**Finding the pressure at which SnSiO4 (Pmma) reaches a given lattice parameter a**

The task is to find the pressure for which the lattice parameter a of SnSiO4 (Pmma) equals 5.5353 Å, allowing 0.0060 Å. Runs are done with r2SCAN in VASP 6.6.1. Calculations are limited to the settings 0, 1.5, 3, 4.5 and 6 GPa.

The first calculation, at 6 GPa, comes out at 5.4053 Å. As the value is too low and pressure usually shortens the lattice parameters, the search moves to 3 GPa. This gives 5.4713 Å. The last two runs, joined by a straight line, meet the target at roughly 0.1 GPa. Using 0 GPa, the nearest available, gives 5.5341 Å. That meets the target of 5.5353 Å within tolerance. No further runs needed.